### Reaching a wanted volume per atom in MgTi11Si8 (P4/m) by adjusting the biaxial strain in the (001) plane

The question for MgTi11Si8 (P4/m) is this: at which biaxial strain in the (001) plane does its volume per atom come to 15.16 Å³, within 0.02 Å³? Calculations with PBE in VASP will tell us. The calculations, however, can be carried out only at -1.6, -0.8, 0, +0.8 and +1.6 %, so any answer has to come from among these settings.

The search opens with a run at 0 %, which gives 15.41 Å³. To correct a value that is too high, we use the fact that stretching a crystal usually gives it more volume. It points to −1.6 % as the next setting, for which we find 15.17 Å³. Since this is within the tolerance of the target, the search ends at this point.